This search concerns Y2ScInN4 (C2/m). We want its density to come to 6.141 g/cm³, within 0.008 g/cm³, by choosing the strain along [001] under uniaxial stress. Each setting is calculated with PET-MAD-S 1.6+D3(BJ) in UPET. Settings in between cannot be run. The allowed settings are -2.4, -1.2, 0, +1.2 and +2.4 %.

We begin with 0 %. This gives 6.214 g/cm³. The last result was too high. The next step follows from the fact that stretching a crystal usually lowers its density. We therefore try +2.4 %. The run gives 6.136 g/cm³. This result matches 6.141 g/cm³ within the tolerance. So the search is complete.